### Effect of biaxial strain in the (11-20) plane on the in-plane stress of WO3 (P6/mmm)

The biaxial strain in the (11-20) plane at which WO3 (P6/mmm) attains an in-plane stress of 5.44 GPa, within 1.00 GPa, is sought through calculations with optB88-vdW in CP2K. The computed data cover only the settings -2.4, -1.2, +1.2 and +2.4 %.

The first run, at -1.2 %, gives -6.20 GPa.

The value so far is too low. Since more stretching needs more tensile stress, the next run uses +1.2 %, which gives 5.50 GPa.

As this lies within the tolerance, no further runs are needed. The search took two runs.